Screening crystals that contain aluminium for a target effective electron mass

The search covers 12 crystals that contain aluminium, and ends when a candidate with an effective electron mass of 0.548 mₑ, within 0.020 mₑ, is found. Each optB88-vdW calculation is done in VASP. The geometries come from an earlier relaxation with PBEsol. Earlier calculations give the following band gap for the candidates:

```
candidate	structure	band gap (eV)
ScAl2N3	I-4m2	2.54
Al2SiGeO7	Cm	3.75
ScAlN2	Pna2_1	2.58
YAl3Ga3InN8	Pm	1.97
AlIn3P4	P-43m	1.18
Al5In3Sb8	Cm	0.66
LuYAl2O6	P4/mmm	3.02
LaYAl2O6	P4/mmm	3.26
BaHfAl2O6	P4/mmm	2.13
YAl2Ga2InN6	Cm	1.66
Sc2AlGaO6	P-6m2	3.27
Y2Al3Ga3N8	Pm	2.37
```

For crystals that contain aluminium, previous results suggest that the effective electron mass is mostly larger when the band gap is larger, and the candidates are chosen with this in mind.

The first calculation, for YAl3Ga3InN8, gives an effective electron mass of 0.234 mₑ. The result falls short of the target, so a crystal with a larger band gap is needed. ScAlN2, with 2.58 eV, gives 1.447 mₑ. A straight line through the last two results puts the target at a band gap of about 2.13 eV. Of the candidates left, BaHfAl2O6 comes nearest (2.13 eV), and it gives 0.566 mₑ. That matches the target of 0.548 mₑ, and the search stops after three runs.